Our target is a transverse speed of sound of 3.0 km/s, with a tolerance of 0.1 km/s, somewhere among 11 crystals of space group Immm. We calculate the candidates one by one with MACE-MPA-0 in MACE.

Each candidate's mean atomic mass is known in advance. The values are:

| candidate | mean atomic mass (u) |
|---|---|
| SiGeSn2O8 | 39 |
| Co5NiPt2 | 93 |
| K2TiO3 | 29 |
| GePb2Se2S | 113 |
| La3Si2N3O4 | 48 |
| IrRu3O8 | 52 |
| In3Au | 135 |
| CoRu2Si6 | 48 |
| Ce2HfO6 | 62 |
| VW2Si6 | 65 |
| Ti4VCN4 | 31 |

Among crystals of space group Immm, a higher mean atomic mass has mostly gone with a lower transverse speed of sound in earlier results, and the search uses this to choose the next candidate. The first candidate is La3Si2N3O4, and its transverse speed of sound comes out as 3.8 km/s. Too high, so we choose a higher mean atomic mass. The next candidate is VW2Si6 (65 u), which gives 4.5 km/s. Here the rule of thumb fails: the result for VW2Si6 lies further from the target. The mean atomic mass is only part of the picture, and the search continues. Since the value is too high, we pick GePb2Se2S, whose mean atomic mass is higher at 113 u. The calculation gives 1.9 km/s. The linear estimate from the last two results is a mean atomic mass of about 93 u. We take Co5NiPt2, the nearest candidate left with 93 u, and obtain 3.0 km/s. The result for Co5NiPt2, 3.0 km/s, lies within the tolerance, so we stop here. It took four runs to reach 3.0 km/s.